The question is which of 15 films that contain sulfur has an ionisation energy of 5.00 eV, within 0.10 eV. I calculated the ionisation energy for one candidate at a time, with r2SCAN+D3(BJ)-ATM in the unnamed code.

Each candidate's band gap is known from earlier calculations, as follows:

```
candidate            crystal structure                    film  band gap (eV)
Na2Nb2SO5(10-11)                     –   9 Å, S at the surface          3.173
Sr2ZnCu2S2O2(100)               I4/mmm                   6.0 Å          0.742
CsCSN(100)                        Pnma                  12.3 Å          4.875
Sr3Ca3Ti6S4O14(100)                  –   8 Å, S at the surface          1.631
SrCu2S2(100)                    I4/mmm                  11.2 Å          0.566
Zr5Si5S4O16(001)                     –  13 Å, S at the surface          1.680
ZnAlPS(11-20)                      R3m                   5.7 Å          1.500
Mg2ZnCd2S5(100)                   Imm2                   6.0 Å          2.510
Cu2GeS3(010)                        Cc                  11.3 Å          0.745
In4CdSb4S(11-20)                   R3m                   9.1 Å          1.228
ZnHg2TeS2(100)                    Imm2                   8.6 Å          1.482
ZnHg2Te2S(010)                       –  13 Å, S at the surface          0.539
Ag3AsS4(100)                    Pmn2_1                  11.6 Å          1.415
Ag2S3(100)                        Fdd2                  12.0 Å          1.185
AgSbS(100)                        Pnma                  12.3 Å          0.462
```

For films that contain sulfur, earlier results link the two properties. Those with a larger band gap mostly have a higher ionisation energy. I picked candidates on that basis. The search began with AgSbS(100). That gives 4.82 eV. The result is below the target. I moved to a crystal with a larger band gap, Sr2ZnCu2S2O2(100) with 0.742 eV. It comes out at 3.77 eV. The rule of thumb doesn't hold for Sr2ZnCu2S2O2(100). Its result moved away from the target, so band gap is not the whole story. Being too low, this value points to a crystal with a larger band gap. Zr5Si5S4O16(001), with 1.680 eV, is calculated next and gives 6.22 eV. The linear estimate from the last two results points to a band gap near 1.213 eV. The closest remaining candidate is In4CdSb4S(11-20), with 1.228 eV. Its result is 4.95 eV. That settles it, after four runs in total.